# Biaxial strain in its plane required for a target maximum zone-centre phonon frequency without LO shift in WMoSe4 (single layer)

For WMoSe4 (single layer), the biaxial strain in its plane that gives a maximum zone-centre phonon frequency without LO shift of 328.31 cm⁻¹ within 0.80 cm⁻¹ is determined with PBE, using VASP 6.6.1. Runs are restricted to 0, +1, +2 and +4 %.

The initial calculation is performed at 0 % and yields 331.64 cm⁻¹.

+1 % was chosen next and gave 328.29 cm⁻¹. It was selected because the first run, made at an extreme setting, gave a value that was too high, which leaves only the settings on one side.

This is within the tolerance, and the search ends after two runs.